# Setting the minimum direct gap of CsHgAs3O6 (R3) by means of biaxial strain in the (0001) plane

Runs with TPSS in VASP 6.6.1 are used to find the biaxial strain in the (0001) plane at which CsHgAs3O6 (R3) reaches a minimum direct gap of 1.92 eV. A deviation of up to 0.01 eV is accepted. A prior relaxation with r2SCAN provided the structures for these calculations. Calculations are available only at -1, 0, +1 and +2 %.

A first calculation at 0 % yields 2.00 eV.

This value is too high. One run does not show which way to go. A second run is therefore made at -1 %. It gives 2.07 eV.

The last two runs define a straight line. It meets the target at about +1.1 %. The next run is at +1 %, the nearest available setting, and gives 1.92 eV.

The target of 1.92 eV is reached within the tolerance. The search ends after three runs.